**Selecting among crystals of three elements by band gap**

Among 13 crystals of three elements, we want the one whose band gap lies within 0.2 eV of 5.0 eV. We calculate the band gap for one candidate at a time with r2SCAN0, using VASP. Structural relaxation was done separately, with PBEsol, ahead of the calculations reported here.

The table below gives the known mean atomic mass of each candidate.

| candidate | structure | mean atomic mass (u) |
|---|---|---|
| YScN2 | R3m | 40.5 |
| Y3TaO7 | Cmme | 50.9 |
| AlIn2As3 | P3m1 | 80.2 |
| Ga3AsP2 | P3m1 | 57.7 |
| BaMgF4 | R-3m | 39.6 |
| MgCr2Se4 | spinel | 63.5 |
| Cs2SnCl6 | Fm-3m | 66.4 |
| ZnBeS2 | P-4m2 | 34.6 |
| TiSnO4 | I4_1/amd | 38.4 |
| Sr4Te3S | Pm-3m | 95.7 |
| MgTiO3 | R-3 | 24.0 |
| TiSnO4 | F-43m | 38.4 |
| BaCdF4 | R-3m | 54.3 |

In earlier results for crystals of three elements, candidates with a higher mean atomic mass mostly showed a smaller band gap. That trend guides the selection here.

1. The calculation for TiSnO4 (F-43m), our first candidate, returns 6.9 eV.
2. That is above the target, so the next candidate should have a higher mean atomic mass: BaCdF4, whose mean atomic mass is 54.3 u. It gives 7.2 eV.
3. With BaCdF4, the value moved further from the target, which the rule of thumb did not predict. Mean atomic mass alone is not enough, so we keep searching. To bring the value down toward the target, we try a higher mean atomic mass. AlIn2As3, at 80.2 u, gives 1.9 eV.
4. A straight line through the last two results suggests a mean atomic mass near 65.1 u. Cs2SnCl6, at 66.4 u, is the nearest remaining candidate and yields 5.1 eV.

This is close enough to the target, and the search among the candidates ends here after four runs.